The aim is to find the biaxial strain in the (001) plane at which the density of DyPtBi (half-Heusler) reaches 12.18 g/cm³, within 0.01 g/cm³. Calculations with PBE in VASP answer this. Only the settings -2.25, -1.5, -0.75 and 0 % were available for the runs.

The first run, at -2.25 %, gives 12.35 g/cm³.

The result so far is too high. It is known that stretching a crystal usually lowers its density. The next run therefore uses -0.75 %. It gives 12.18 g/cm³.

The run at -0.75 % gives 12.18 g/cm³, which is close enough to 12.18 g/cm³. This concludes the search.